# Tuning the mean nearest-neighbour distance of AlGaSbP (R3m) by biaxial strain in the (0001) plane

This section asks which biaxial strain in the (0001) plane gives AlGaSbP (R3m) a mean nearest-neighbour distance of 2.4785 Å, within 0.0010 Å, and answers it with PBE calculations in Quantum ESPRESSO. Calculations can be done at -1, 0, +1 and +2 % and at no other setting.

The first value, obtained at -1 %, is 2.4588 Å. It is known that stretching a crystal usually moves its atoms apart. With the current value too low, the search continues at 0 %, which yields 2.4683 Å.

The last two runs, joined by a straight line, point to about +1.1 %. At +1 %, the nearest setting available, the result is 2.4779 Å. The result lies close enough to 2.4785 Å, so the search stops after three runs.